This search covers 15 crystals of the NiAs type. The target lattice parameter c is 7.08 Å, within 0.09 Å. Candidates are calculated one after the other with rev-vdW-DF2 in VASP 6.6.1.

For every candidate, the mean atomic mass is known in advance. It is listed below.

```
candidate,mean atomic mass (u)
FeS,43.95
InN,64.41
PbSe,143.09
GeS,52.34
SnSe,98.84
ScS,38.51
MoN,54.98
NiSe,68.83
GaTe,98.66
GeSe,75.80
TaN,97.48
BeSe,43.99
GeTe,100.11
CuTe,95.57
ScSe,61.96
```

Among crystals of the NiAs type, a higher mean atomic mass mostly goes with a larger lattice parameter c, according to earlier results. We use this to choose the next candidate.

Start with MoN. The run gives 5.68 Å.

The last result is too low, so the search moves to a higher mean atomic mass. GeTe (100.11 u) gives 7.32 Å.

A straight line through the last two results puts the target at a mean atomic mass of about 93.51 u. Of the candidates left, CuTe comes nearest with 95.57 u, and it gives 5.32 Å.

Too low. So the next candidate has a higher mean atomic mass. This is SnSe, at 98.84 u. Result: 7.53 Å.

The last result is too high, so the search moves to a lower mean atomic mass. TaN (97.48 u) gives 5.62 Å.

The result is too low. Next is a crystal with a higher mean atomic mass: GaTe, with 98.66 u. It gives 7.14 Å.

The result is within the tolerance. This crystal is the answer. The search took six runs.